We want the lattice parameter b of AlGa2Sb3 (C222_1) to be 18.408 Å, within 0.010 Å, and vary the share of Ga replaced by Mg to get there. The calculations use PBEsol in the unnamed code. Only the following settings can be run: 0, 6.25, 12.5 and 25 %.

We start at 25 % and obtain 18.817 Å.

Next run: 12.5 %, which gives 18.539 Å. It was chosen because the first run used a setting at one end of the range and gave too high a value, so all remaining candidates lie on one side.

Drawing a straight line through the last two points puts the target near 6.6 %. We run at 6.25 %, the closest setting, and get 18.404 Å.

The result falls within the tolerance. No further runs are needed.